The aim is to identify which of 11 crystals of four elements has a band gap of 1.17 eV, within 0.20 eV. The band gap is calculated for one candidate at a time with HSE06@PBE in GPAW. Prior to these calculations, the structures had been relaxed using PBEsol. The mean atomic mass is known for all candidates, as shown in the table.

| candidate | structure | mean atomic mass (u) |
|---|---|---|
| Al2GaInO6 | P-3m1 | 33.5 |
| ZnAg2SnS4 | I-4 | 66.0 |
| Sr2ZrHfO6 | C2/m | 54.1 |
| ZrSi2GeO8 | P1 | 29.0 |
| Sr2CaMoO6 | Fm-3m | 40.7 |
| K2AgSbCl6 | Fm-3m | 52.1 |
| Cs3Rb3Au2Ge8 | Pmm2 | 101.9 |
| Cd2Pb2SeS3 | P3m1 | 101.8 |
| NaLi2Rh3O6 | C2/m | 36.8 |
| RbLaAsCl | R3m | 83.7 |
| K2Na2I2O | I4/mmm | 56.3 |

In earlier results for crystals of four elements, the mean atomic mass and the band gap mostly move in opposite directions: a higher mean atomic mass goes with a smaller band gap. This trend is used in selecting the next candidate. Starting with ZnAg2SnS4, a value of 1.51 eV was obtained. To bring the value down, the search moved to a higher mean atomic mass: RbLaAsCl, with 83.7 u, gave 2.61 eV. The value obtained for RbLaAsCl runs counter to the rule of thumb, indicating that the mean atomic mass is not all that matters. The search is therefore continued. Since the value was above the target, Cs3Rb3Au2Ge8 was tried next, with a higher mean atomic mass of 101.9 u. The result was 1.19 eV. The result lies within the tolerance, and the crystal is taken as the one that was looked for.